The biaxial strain in the (001) plane that gives Al7GaAs8 (P-4m2) a chosen band gap

Here, LDA calculations in SIESTA 5.4.2 locate the biaxial strain in the (001) plane that gives Al7GaAs8 (P-4m2) a band gap of 1.323 eV to within 0.010 eV. A separate method, r2SCAN, supplies the relaxed crystal structures used here. Runs are possible at 0, +1, +2 and +3 % only.

Starting at 0 %, the calculation gives 1.424 eV.
The first result, from a setting at the end of the range, lies above the target. The remaining settings all lie on one side, and the search picks +1 % from them. This run returns 1.320 eV.
This lies within the tolerance, so the search stops here.
An interpolation between the runs puts the exact value of 1.323 eV near +0.97 %.